Aim: the biaxial strain in its plane that brings the mean nearest-neighbour distance of Pd2TeSeS2 (single layer) to 2.3585 Å, within 0.0010 Å. Method: PBE in GPAW 26.7.0. My calculations are restricted to the settings -1, 0, +1 and +2 %, so I cannot evaluate any value in between.

At 0 %, the first calculation yields 2.3503 Å. The result so far is too low. Since stretching a crystal usually moves its atoms apart, I move to +1 %, which gives 2.3579 Å. That meets the target of 2.3585 Å within the tolerance, and the search ends after two runs.